### Finding the share of O replaced by S that gives CdAl2O4 (spinel) a target formation energy

To find the share of O replaced by S that brings the formation energy of CdAl2O4 (spinel) to -1.044 eV/atom (within 0.050 eV/atom), I ran a series of MACE-MPA-0 calculations with MACE 0.3.16. Only the following settings are available for the runs: 0, 25, 50, 87.5 and 100 %.

Starting at 25 %, the run gives -2.028 eV/atom.

This falls short of the target. To find out which way to move, the next run is at 87.5 %, and it comes out at -1.070 eV/atom. The result is within the tolerance around the target, which ends the search after two runs.